Finding the pressure that gives GeSiC2 (R3m) a chosen lattice parameter a

The pressure is varied until the lattice parameter a of GeSiC2 (R3m), calculated with PET-MAD-S 1.6+D3(BJ) in UPET, lies within 0.002 Å of 3.140 Å. The choice is limited to 0, 1, 2 and 4 GPa, since runs are possible only there.

The search starts at 0 GPa, which gives 3.144 Å. 2 GPa comes next and gives 3.117 Å. It was chosen because the value so far is too high and pressure usually shortens the lattice parameters. The runs at 0 GPa and 2 GPa lie on either side of the target. At 1 GPa, between them, the value is 3.139 Å. This is within the tolerance, so the search ends after three runs.